At which share of Sn replaced by Si does the lattice parameter c of SnO2 (Pbcn) equal 4.843 Å, within 0.040 Å? MACE-MPA-0 calculations in MACE 0.3.16 are used to answer this. Runs are available at 0, 25, 50, 75 and 100 % and at no intermediate or further settings.

Starting at 75 %, the calculated value is 4.733 Å. Because the value is too low and one point does not give the direction, the next run is at 50 %. The result is 4.844 Å. The result is within the tolerance, which ends the search. In total, two runs were needed. The interpolated setting that gives exactly 4.843 Å is about 50.2 %.